## Dependence of the density of ZnO (wurtzite) on the biaxial strain in the (0001) plane

The aim is to find the biaxial strain in the (0001) plane at which the density of ZnO (wurtzite) reaches 5.84 g/cm³, within 0.01 g/cm³. Calculations with rigid-ion Morse in LAMMPS are used to answer this. Calculations are available only at the settings -2.4, -1.6, -0.8 and 0 %.

The initial run is made at 0 % and gives 5.81 g/cm³.

It is established that stretching a crystal usually lowers its density. Since the value so far is too low, the search moved to -0.8 %, where the calculation gave 5.84 g/cm³. This is close enough to the target of 5.84 g/cm³, and the search stops.